# Finding the pressure that gives CrPC (R-3m) a chosen density

The task is to find the pressure at which the density of CrPC (R-3m) reaches 5.06 g/cm³, within 0.01 g/cm³. We answer this with vdW-DF-C09 calculations in SIESTA 5.4.2. In this workflow the setting can take the values 0, 1, 2 and 3 GPa and nothing in between.

A first run at 0 GPa yields 4.93 g/cm³.

The current value is too low. Since pressure raises the density, the next setting has to lie on the side that corrects this, which is 1 GPa. It gives 4.98 g/cm³.

Fitting a straight line to the last two runs places the target at about 2.6 GPa. We take 3 GPa, the nearest available setting, which yields 5.06 g/cm³.

This meets the target within the tolerance, and the search is complete after three runs.